Selection of crystals that contain yttrium by transverse speed of sound

The search seeks, among 16 crystals that contain yttrium, one with a transverse speed of sound of 4.8 km/s to within 0.1 km/s, calculating each candidate in turn with PBEsol in the unnamed plane-wave code.

The table lists the mean nearest-neighbour distance of each candidate as obtained in earlier calculations.

| candidate | structure | mean nearest-neighbour distance (Å) |
|---|---|---|
| Y2TaP3O | Immm | 2.39 |
| La3YO | Pm-3m | 2.76 |
| YSc2In2N5 | P-1 | 2.26 |
| YPt3 | Cu3Au type | 2.87 |
| YAl3O6 | R3 | 1.91 |
| YGaN2 | P3m1 | 2.02 |
| PaYO4 | I4_1/amd | 2.29 |
| YSn3 | Cu3Au type | 3.28 |
| YSc4N5 | C2/m | 2.22 |
| Y2Sc2InN5 | C2/m | 2.27 |
| Na3Y3Se5S | Cm | 2.84 |
| BaYSe2F | P4/mmm | 2.67 |
| YAl2GaN4 | Pm | 1.93 |
| Y3Sc2InP6 | P3m1 | 2.71 |
| Y2ScCuAg2O6 | C2 | 2.01 |
| YScGaN3 | P3m1 | 2.24 |

Earlier results for crystals that contain yttrium show that those with a larger mean nearest-neighbour distance mostly have a lower transverse speed of sound, which guides the choice of candidates. PaYO4 is taken first and gives 3.3 km/s. Too low, so the search turns to a smaller mean nearest-neighbour distance, choosing YAl3O6 (1.91 Å), which gives 4.8 km/s. The search ends here, as this crystal fulfils the requirement.